# Solution: choosing among crystals that contain aluminium by density

Using PBE+rVV10L in VASP 6.6.1, we calculate the density of 12 crystals that contain aluminium one by one until we find a density of 8.17 g/cm³ within 0.20 g/cm³. As a guide we use the mean atomic mass, known for all candidates and listed below.

| candidate | structure | mean atomic mass (u) |
|---|---|---|
| ScAlGa2N4 | P-42m | 33.43 |
| TaAl | P4/mmm | 103.97 |
| Al2Ga3As5 | R3m | 63.77 |
| AlBP2 | P-4m2 | 24.93 |
| GaAlAs2 | R3m | 61.64 |
| AlAg | Pmmn | 67.43 |
| AlAg | R-3m | 67.43 |
| GaAlP2 | R3m | 39.66 |
| Al2Ga | I4/mmm | 41.23 |
| AlSb | Pmmn | 74.37 |
| AlBN2 | P-6m2 | 16.45 |
| Sc2AlN3 | I4/mmm | 26.49 |

Earlier results for crystals that contain aluminium show that those with a higher mean atomic mass mostly have a higher density. We use this to decide which candidate to try next. The first candidate is GaAlAs2, and its density comes out as 4.37 g/cm³. The result is below target, so TaAl, with a higher mean atomic mass of 103.97 u, is next. It gives 10.32 g/cm³. That is too high, so the next candidate has a lower mean atomic mass: AlSb, with 74.37 u. It gives 5.13 g/cm³. At this point the search has to stop. We were aiming for 8.17 g/cm³, and the rule we followed, together with what the calculations gave, narrows the mean atomic mass to between 74.37 u and 103.97 u. No untried candidate sits in that interval. Of all three runs, the one for TaAl came nearest, at 10.32 g/cm³.